Finding the pressure that gives TiMoN2 (R-3m) the wanted Fermi velocity

To find out at which pressure the Fermi velocity of TiMoN2 (R-3m) equals 5.41 ×10⁵ m/s within 0.01 ×10⁵ m/s, a series of PBE runs was made in VASP 6.6.1. Runs exist for 0, 3, 6 and 12 GPa and for no other settings.

Starting at 0 GPa, we get 5.28 ×10⁵ m/s.

At the end of the range, the first run gave a value that is too low. That leaves settings on one side only. Next is 6 GPa, which gives 5.41 ×10⁵ m/s.

That is within the tolerance, so the search stops here.